Finding the right pressure for a chosen volume per atom in TiSi2O6 (C222)

At which pressure does the volume per atom of TiSi2O6 (C222) reach 15.5 Å³, within 0.1 Å³? Calculations with rev-vdW-DF2 in CP2K 2026.2 can answer this. Runs were possible at a fixed set of settings only. These were 0, 2, 4 and 6 GPa.

The first run is at 0 GPa. It gives 15.8 Å³. It is known that pressure lowers the volume per atom. With the value too high, the search turns to 2 GPa. The result there is 15.5 Å³. That meets the target of 15.5 Å³, so the search is over.